**Searching crystals of four elements for a wanted effective hole mass**

I am looking for a crystal among 11 crystals of four elements whose effective hole mass is 0.43 mₑ, within 0.04 mₑ. Each candidate is calculated in turn with PBE in Quantum ESPRESSO. The minimum direct gap of each candidate is known from earlier calculations and is listed below.

<table>
<tr><th>candidate</th><th>structure</th><th>minimum direct gap (eV)</th></tr>
<tr><td>HfPbO2F2</td><td>R3m</td><td>3.6</td></tr>
<tr><td>Y2Sc2InN5</td><td>R3m</td><td>1.2</td></tr>
<tr><td>SiGe2PbS5</td><td>Cm</td><td>1.2</td></tr>
<tr><td>Tl12Br8NF</td><td>P4/m</td><td>1.0</td></tr>
<tr><td>SrCaTiO4</td><td>I4mm</td><td>2.2</td></tr>
<tr><td>LaGa2BiO6</td><td>R32</td><td>2.5</td></tr>
<tr><td>NbSi2BiO8</td><td>I-4m2</td><td>1.1</td></tr>
<tr><td>Ba2NbAlO6</td><td>Fm-3m</td><td>3.0</td></tr>
<tr><td>LuYAl2O6</td><td>P4/mmm</td><td>3.2</td></tr>
<tr><td>YAl2In2N5</td><td>Cm</td><td>1.3</td></tr>
<tr><td>Si2GeSnO8</td><td>Immm</td><td>2.2</td></tr>
</table>

Among crystals of four elements, the minimum direct gap and the effective hole mass have mostly risen together in earlier results: where the minimum direct gap is larger, the effective hole mass is usually larger. The search uses this as a guide.

Starting with NbSi2BiO8, the effective hole mass is 0.59 mₑ. Above target. The next choice is Tl12Br8NF, with a smaller minimum direct gap of 1.0 eV, giving 0.45 mₑ. That matches the target of 0.43 mₑ, and the search stops after two runs.